At which strain along [100] under uniaxial stress does the uniaxial stress of SbO2 (C2/c) reach -7.76 GPa, within 0.70 GPa? PET-OMAD-S+D3(BJ) calculations in UPET 0.3.1 answer this. The accessible settings are limited to -3, -1.5, +1.5 and +3 %.

Starting at -1.5 %, the value is -3.48 GPa.
The value so far is too high. Since more stretching needs more tensile stress, the next run uses -3 %, which gives -7.27 GPa.
That result meets the target of -7.76 GPa within the tolerance. The search stops after two runs.